**Search over shear strain between [0001] and [1-100] for the target mean nearest-neighbour distance of Sn3SeS2 (P-3m1)**

The task is to determine the shear strain between [0001] and [1-100] that brings the mean nearest-neighbour distance of Sn3SeS2 (P-3m1) to 2.87 Å within 0.01 Å. All runs use PBE in VASP. Calculations can be carried out for 0, +1.8, +3.6 and +5.4 % only, and at no other setting.

The search starts at 0 %, which gives 2.95 Å.
First run at an extreme setting: value too high. Remaining settings are all on one side. Next run: +3.6 %, result 2.89 Å.
Drawing a straight line through the last two points puts the target near +4.8 %. The run at +5.4 %, the closest available setting, gives 2.87 Å.
This is within tolerance of the target, and the search ends.